Find, with PET-OMat-S in UPET 0.3.1, the strain along [001] under uniaxial stress that gives RhRu2 (C2/c) a density of 12.08 g/cm³ within 0.01 g/cm³. Runs can be made at -2.4, -1.2, 0, +1.2 and +2.4 % only.

The first run, at 0 %, gives 12.20 g/cm³. So far the value is too high, and stretching a crystal usually lowers its density. This points to +2.4 %, giving 12.08 g/cm³. This is within the tolerance of the target, so the search ends.